At which share of Ga replaced by Sc does the density of ZnGa2O4 (spinel) reach 6.03 g/cm³, within 0.10 g/cm³? This is determined here through r2SCAN+D3(BJ) calculations in the unnamed plane-wave code. Only the settings 0, 25, 50, 75 and 100 % are accessible to the calculations.

The first run, at 75 %, gives 4.83 g/cm³. The first value lies below the target. To determine which way to proceed, a second calculation is made at 25 %, giving 5.73 g/cm³. On a linear estimate from the last two runs, about 8 % is required. The run at 0 %, closest to this, gives 6.23 g/cm³. Although the target of 6.03 g/cm³ lies between the results for the neighbouring settings 0 % and 25 %, neither is within the tolerance. The closest result belongs to 0 %, namely 6.23 g/cm³. By linear interpolation, the target would be reached at approximately 10 %.

All runs are summarised in the following table in chronological order.

```
share replaced (%),density (g/cm³)
75,4.83
25,5.73
0,6.23
```